# Search over biaxial strain in the (0001) plane for a chosen density of Si3Ge3N8 (P-6)

I looked for the biaxial strain in the (0001) plane that gives Si3Ge3N8 (P-6) a density of 4.12 g/cm³, allowing 0.01 g/cm³ either way. The calculations use PET-OMat-S in UPET. The available runs cover -1.6, -0.8, 0, +0.8 and +1.6 % and nothing in between.

I start at +0.8 % and get 4.18 g/cm³. At this point the value was too high, and it is known that stretching a crystal usually lowers its density. Following that, I tried +1.6 %, which gave 4.13 g/cm³. This result meets the target within the tolerance, and two runs were enough.